For PbF4 (I4/mmm), the pressure is sought at which the density comes to 7.4 g/cm³ (within 0.1 g/cm³). Calculations with vdW-DF-cx in SIESTA 5.4.2 were used for this. It should be kept in mind that calculations are possible at 0, 2, 4 and 8 GPa and at no other settings.

A first calculation was made at 0 GPa, giving 6.1 g/cm³. The value so far is too low. Since pressure raises the density, the next run uses 4 GPa, which gives 6.9 g/cm³. A linear estimate from the last two runs puts the target at about 6.5 GPa. The closest setting available, 8 GPa, was used and gives 7.3 g/cm³. This falls within the tolerance, so the search is complete after three runs.